# Going through crystals that contain tantalum to match a density of states near the Fermi level

Which of 12 crystals that contain tantalum has a density of states near the Fermi level of 0.36 states/eV per atom, within 0.02 states/eV per atom? To find out, we run PBE calculations in VASP 6.6.1, one candidate per run. We can write down the mean nearest-neighbour distance for each candidate, since earlier calculations already give it:

\begin{tabular}{lrr}
\hline
candidate & structure & mean nearest-neighbour distance (Å) \\
\hline
HfTa3C2O2 & P3m1 & 2.26 \\
TaCrN2 & Imm2 & 2.12 \\
Ti2Ta2NbSi5 & R3m & 2.56 \\
TaNb2VN4 & R3m & 2.16 \\
Zr3TaGe2C2 & Cmm2 & 2.22 \\
TiTaC2 & R3m & 2.06 \\
Ta3NbSi4 & Pmm2 & 2.67 \\
TaPtGe & P4/nmm & 2.64 \\
TaFePb2Se6 & Fm-3m & 2.70 \\
Sr2TaSnO6 & C2/m & 2.13 \\
TaCu & R-3m & 2.80 \\
TaNb & P4/nmm & 2.87 \\
\hline
\end{tabular}

Going by earlier results for crystals that contain tantalum, those whose mean nearest-neighbour distance is larger mostly have a density of states near the Fermi level that is higher. That steers the next pick. The first candidate is Zr3TaGe2C2, and it gives 0.52 states/eV per atom. The value is too high. A crystal with a smaller mean nearest-neighbour distance is taken next, TiTaC2 (2.06 Å), and gives 0.36 states/eV per atom. That matches 0.36 states/eV per atom, so the search ends here after two runs.